For NbWAsP3 (Cm), the aim is a lattice parameter a of 8.736 Å, within 0.009 Å, and the quantity to be varied is the pressure. The calculations were carried out at the PBEsol level in CP2K. Calculations are, however, available only at 0, 4, 8 and 16 GPa, so the answer must be drawn from these settings alone.

At 16 GPa, the calculation yields 8.659 Å. Because pressure usually shortens the lattice parameters, a value that is too low indicates which side of the range to explore. The next run, at 8 GPa, yields 8.740 Å. This agrees with the target of 8.736 Å to within the tolerance, and the search ends after two runs.